Problem: at which biaxial strain in the (001) plane does the mean nearest-neighbour distance of WMoSi3Ge (Cm) reach 2.6349 Å, within 0.0010 Å? Calculations with PBE in SIESTA answer this. Only the following settings are available for calculation: 0, +1, +2 and +3 %.

A first calculation at 0 % returns 2.6251 Å. The last result is too low, and stretching a crystal usually moves its atoms apart. Accordingly, +1 % is tried next. It yields 2.6353 Å. The result lies within the tolerance, and the search stops here, after two runs.